# Search among crystals of space group Cm for a crystal with a set maximum zone-centre phonon frequency without LO shift

The question addressed is which of 13 crystals of space group Cm has a maximum zone-centre phonon frequency without LO shift of 274.3 cm⁻¹, within 20.0 cm⁻¹. The maximum zone-centre phonon frequency without LO shift is calculated one candidate at a time with SevenNet-l3i5+D3(BJ) in SevenNet 0.13.0. Values of mean nearest-neighbour distance from earlier calculations are given below for each candidate.

| candidate | mean nearest-neighbour distance (Å) |
|---|---|
| Ti2SnPb3O9 | 2.0481 |
| Sc3AlIn2N6 | 2.1682 |
| Al4SbAs3 | 2.4922 |
| Sn2Se3S | 2.6588 |
| Zn7HgSe2S6 | 2.3606 |
| ScAlO3 | 1.8592 |
| Ga6SeS5 | 2.3524 |
| AlInS3 | 2.3714 |
| AlInO3 | 1.9035 |
| ScInTe3 | 2.8866 |
| In6Se5S | 2.6597 |
| Bi2Sb2Te5S | 2.9722 |
| SiGe2P3 | 2.3124 |

The selection is guided by a trend seen in earlier results for crystals of space group Cm: where the mean nearest-neighbour distance is larger, the maximum zone-centre phonon frequency without LO shift is mostly lower. A first calculation was made for Ga6SeS5, giving 325.4 cm⁻¹. The last result lies above the target, which points to a crystal with a larger mean nearest-neighbour distance. Al4SbAs3, at 2.4922 Å, produces 350.9 cm⁻¹. The result for Al4SbAs3 moved away from the target, against the rule of thumb, so the mean nearest-neighbour distance is evidently not all that counts. The search was continued. Since the result was too high, Sn2Se3S was chosen next for its larger mean nearest-neighbour distance of 2.6588 Å. A value of 278.5 cm⁻¹ was obtained. The result matches the target, 274.3 cm⁻¹, and this crystal is accepted. The search is completed after three runs.